The aim is to find the share of C replaced by As that brings the lattice parameter c of SiC (P6_3mc) to 11.26 Å, within 0.06 Å. Each run is an r2SCAN calculation in the unnamed code. For reference, the available settings are 0, 2.78, 6.25 and 25 %, and no others.

At 6.25 %, the first calculation yields 10.24 Å. The value is below the target, and a single run cannot tell the direction, so we try 2.78 % next. The result is 10.15 Å. The last step went the wrong way, so the next run is at 25 %, on the other side. It gives 11.28 Å. That is close enough to the target of 11.26 Å, and the search stops here.